It is to be determined which of 9 crystals that contain gallium reaches a mean nearest-neighbour distance of 2.546 Å, with a tolerance of 0.030 Å. The calculations are run one candidate at a time in VASP, with PBE. Known values of mean atomic mass for all candidates are given in the following table.

| candidate | mean atomic mass (u) |
|---|---|
| Y3GaN4 (P-43m) | 49.06 |
| AlGaIn4P6 (Pm) | 61.82 |
| Al2Ga2InN5 (Cm) | 37.83 |
| GaIn5Sb2As3P (Cm) | 95.26 |
| GaIn2BP4 (P-4m2) | 54.26 |
| Ga3InBi3P (R3m) | 122.74 |
| Ga2B2AsN3 (Pmm2) | 34.75 |
| Al2Ga3AsP4 (Imm2) | 46.20 |
| YSc4GaN6 (P2/m) | 35.21 |

For crystals that contain gallium, earlier results indicate that the mean nearest-neighbour distance is mostly larger when the mean atomic mass is higher. This trend was applied when selecting candidates.

GaIn2BP4 is calculated first, and its mean nearest-neighbour distance comes out as 2.326 Å.

Too low a value is found, so the search moves to a higher mean atomic mass. For AlGaIn4P6, with 61.82 u, 2.467 Å is obtained.

With the result below the target, GaIn5Sb2As3P is calculated next, as its mean atomic mass of 95.26 u is higher. This yields 2.627 Å.

Search outcome: no match. According to the guiding rule and the values computed so far, the wanted crystal should have a mean atomic mass in the range 61.82 u to 95.26 u. No candidate left untested falls within this range. The closest value, 2.467 Å, was given by AlGaIn4P6.